### Screening point defects in crystals that contain carbon for a specified maximum gap near the Fermi level

Among 14 point defects in crystals that contain carbon, a crystal is sought with a maximum gap near the Fermi level of 1.32 eV, within a tolerance of 0.20 eV. The maximum gap near the Fermi level of each candidate is calculated in turn with PBEsol, using Quantum ESPRESSO. For each candidate, the change in volume per atom has been determined in earlier calculations. These values are collected below.

| candidate | crystal structure | defect | change in volume (%) |
|---|---|---|---|
| TiC | zinc blende | N-doped, cell of 32 atoms | −0.71 |
| TiSiC2 | P6_3mc | Sb-doped, cell of 32 atoms | 1.40 |
| C | diamond | Si-doped, cell of 54 atoms | 3.03 |
| SiC | R3m | 12.5% N | −1.05 |
| CO2 | P4_12_12 | 25% B | 5.02 |
| MgAl2C2 | P-3m1 | Pb-doped, cell of 30 atoms | 5.10 |
| SiPbC2 | P3m1 | Al-doped, cell of 48 atoms | 0.18 |
| SiSnC2 | P3m1 | P-doped, cell of 32 atoms | −0.55 |
| Si5SnC6 | P3m1 | B-doped, cell of 48 atoms | −1.49 |
| GeC | zinc blende | Ga-doped, cell of 32 atoms | 0.28 |
| VAlC2 | P6_3mc | Pb-doped, cell of 32 atoms | 2.67 |
| Na2PdC2 | P-3m1 | 8.33% B, −1.2% biaxial strain in the (0001) plane | 0.62 |
| ZrSiC2 | R3m | P-doped, cell of 28 atoms | 3.52 |
| SiCO4 | C222_1 | B-doped, cell of 24 atoms | 3.31 |

The choice is guided by a trend in earlier results for point defects in crystals that contain carbon: those with a larger change in volume per atom mostly show a larger maximum gap near the Fermi level. The first calculation, for Si-doped C, gives a maximum gap near the Fermi level of 3.69 eV. Since the value exceeds the target, the next candidate should have a smaller change in volume per atom. The choice falls on Na2PdC2 with 8.33% B (0.62 %), which gives 0.44 eV. Drawing a straight line through the two most recent results, the target corresponds to a change in volume per atom of approximately 1.27 %. The closest remaining candidate is Sb-doped TiSiC2, at 1.40 %, which gives 1.35 eV. This crystal thus satisfies the criterion, and the search ends here.